To locate the thickness of a film with (010) faces giving a density of states near the Fermi level of 0.384 states/eV per atom (within 0.006 states/eV per atom) for PtSi (Pnma), a series of LDA calculations was run in VASP 6.6.1. The geometries used here were taken from earlier relaxations with PBE. The grid of settings comprised 3.6, 5.4, 7.3 and 9.1 Å only.

A first calculation was made at 5.4 Å and gave 0.405 states/eV per atom. A second run was needed to determine the direction, because the value was too high. At 7.3 Å it gave 0.385 states/eV per atom. The result met the target of 0.384 states/eV per atom within the tolerance, so no further runs were made.